At what pressure does HfSi2 (fluorite) reach a shortest interatomic distance of 2.609 Å, to within 0.010 Å? To find out, we run PBEsol calculations in the unnamed plane-wave code at several settings. You can choose from -2, -1, 0, 3, 7, 15, 30, 50, 75 and 100 GPa. Other settings cannot be run.

The first run, at 0 GPa, gives 2.677 Å.
The current result is too high. It is known that pressure usually brings the atoms closer together, so the search continues with 15 GPa. This gives 2.561 Å.
From the last two runs, a linear estimate lands at about 8.8 GPa. The closest setting we have is 7 GPa. There the value is 2.616 Å.
This is within the tolerance of the target, so the search stops here.